## The band gap of ZrPbSeO2 (P4/mmm) as a function of pressure

For ZrPbSeO2 (P4/mmm), we seek the pressure at which the band gap comes to 1.01 eV within 0.01 eV, using TPSS calculations in VASP. The crystal structures had been relaxed beforehand with PBEsol. Calculations are available only at 0, 2.5, 5, 7.5 and 10 GPa, so the answer must be chosen from these settings.

Starting at 5 GPa gives 0.97 eV.

With the value below the target and no slope available from one run, a second run is made at 2.5 GPa, giving 1.01 eV. The target of 1.01 eV is thereby reached within the tolerance, after two runs in total.